We calculate the minimum direct gap of 14 crystals that contain aluminium one after the other with HSE06@PBE in GPAW 26.7.0, until a value lies within 0.10 eV of 4.79 eV. The geometries come from a prior relaxation with PBEsol. Already available is the mean atomic mass of every candidate, as shown below.

```
candidate  structure  mean atomic mass (u)
AlBO3           R-3c                 17.16
SrAlSiH         P3m1                 35.92
BaAl2SnO6        R32                 40.60
AlInP2        Pmn2_1                 50.94
Al3GaSb4       P-4m2                 79.71
AlGaO3          R-3c                 28.94
AlB4P5            Cm                 22.51
Al2GaSbP2       Imm2                 51.23
AlGaIn2N4         Pm                 47.80
ZnAl4CdO8         Cm                 29.55
AlGa2P3           Cc                 43.23
AlPb2SbO6     P4/mmm                 65.91
Al8BiAs7        Pmm2                 59.33
Al3InN4           Cm                 31.47
```

Earlier results for crystals that contain aluminium show that those with a higher mean atomic mass mostly have a smaller minimum direct gap. This guides the choice of candidates.

We start with Al3GaSb4: 1.49 eV. Too low. Next is AlInP2, whose mean atomic mass is lower at 50.94 u. Result: 2.29 eV. Since the value is below the target, the next candidate has a lower mean atomic mass: ZnAl4CdO8 at 29.55 u, giving 3.72 eV. Below target, so the search moves to AlBO3, with a lower mean atomic mass (17.16 u), and obtains 8.10 eV. Linear estimate from the last two results: a mean atomic mass of about 26.52 u. Nearest remaining candidate: AlGaO3 (28.94 u). Result: 4.80 eV. This crystal fits the requirement within the tolerance, which completes the search after five runs.